The search covers 11 crystals that contain lead, and ends when a candidate with a band gap of 2.091 eV, within 0.100 eV, is found. Each PBE calculation is done in Quantum ESPRESSO. Previously calculated values of the mean nearest-neighbour distance are as follows for each candidate.

| candidate | structure | mean nearest-neighbour distance (Å) |
|---|---|---|
| Sr2ZrPbO6 | Pmm2 | 2.18 |
| HfPb4O6 | R-3c | 2.28 |
| SrPbO2 | P4/mmm | 2.60 |
| CdPbCl4 | P4/mmm | 2.92 |
| ScTaPb2S6 | Pmma | 2.55 |
| MgPb | R-3m | 3.19 |
| SrZrTiPbO6 | Pmm2 | 2.06 |
| YPbPS | P4/mmm | 2.90 |
| HfTi2Pb3O9 | P-3m1 | 2.11 |
| Li2PbAsN | P4/mmm | 2.31 |
| Li2PbO2 | C2/c | 1.91 |

Among crystals that contain lead, a larger mean nearest-neighbour distance has mostly gone with a smaller band gap in earlier results. The search uses this to pick the next candidate.

1. The first candidate is Sr2ZrPbO6, with a band gap of 0.816 eV.
2. This is too low, so a crystal with a smaller mean nearest-neighbour distance is tried next: Li2PbO2, whose mean nearest-neighbour distance is 1.91 Å. It gives 2.401 eV.
3. Drawing a straight line through the two latest results gives a mean nearest-neighbour distance of about 1.96 Å. SrZrTiPbO6, with 2.06 Å, is the nearest of those remaining and gives 2.428 eV.
4. Against expectation, the value for SrZrTiPbO6 is further from the target, so the mean nearest-neighbour distance is only part of the picture. As the result is too high, the search moves to a larger mean nearest-neighbour distance, choosing HfTi2Pb3O9 (2.11 Å). This gives 2.181 eV.

This crystal is therefore the one that was looked for, and no further candidates need checking.